The band gap of 12 crystals of three elements is calculated one by one with AK13 in VASP 6.6.1 until one comes within 0.10 eV of 1.18 eV. The calculations start from structures that had been relaxed beforehand with r2SCAN.

For every candidate, the mean atomic mass is known in advance. The values are as follows.

\begin{tabular}{lrr}
\hline
candidate & structure & mean atomic mass (u) \\
\hline
Ga3B2As5 & R3m & 60.5 \\
AlGa3P4 & P3m1 & 45.0 \\
CaAl2C2 & P-3m1 & 23.6 \\
Ca2CdO3 & P-3m1 & 40.1 \\
Ba2Ag2O3 & C2/m & 76.9 \\
NbRuAs & half-Heusler & 89.6 \\
Sc2InN3 & P-3m1 & 41.1 \\
In2AsP & I-42d & 83.9 \\
CsCd4P3 & P4/mmm & 84.4 \\
In2BiAs & I-42d & 128.4 \\
CdSnO3 & R-3 & 55.8 \\
ZrHfO4 & P-4m2 & 55.6 \\
\hline
\end{tabular}

Since earlier results for crystals of three elements show that those with a higher mean atomic mass mostly have a smaller band gap, the mean atomic mass of each candidate offered a guide to where its band gap would lie. In2BiAs is calculated first. Its band gap is 0.00 eV. With the value too low, a candidate with a lower mean atomic mass follows. NbRuAs, whose mean atomic mass is 89.6 u, gives 0.51 eV. A straight line through the last two results puts the target at a mean atomic mass of about 38.6 u. Of the candidates left, Ca2CdO3 comes nearest (40.1 u), and it gives 3.63 eV. The last two results, joined by a straight line, point to a mean atomic mass of about 79.0 u. Running Ba2Ag2O3 (76.9 u), the nearest remaining, gives 2.81 eV. This is too high, so a crystal with a higher mean atomic mass is next: CsCd4P3, whose mean atomic mass is 84.4 u. It gives 1.10 eV. This matches the target of 1.18 eV, so the search stops with this crystal.